The biaxial strain in the (0001) plane is adjusted until the mean nearest-neighbour distance of AlGaSbAs (R3m) lies within 0.0020 Å of 2.5525 Å. Each run uses PBE as implemented in VASP. The available runs cover the settings -2, -1, 0, +1 and +2 %. No other setting can be run.

Starting at 0 %, the calculation returns 2.5444 Å. It is known that stretching a crystal usually moves its atoms apart. With the current value too low, this fixes the side on which the next setting lies. The run at +2 % gave 2.5623 Å. A linear estimate from the last two results points to about +0.9 %. The run at +1 %, the closest available setting, gives 2.5533 Å. The result meets the target of 2.5525 Å within the tolerance. No further run is needed, and the search ends after three runs.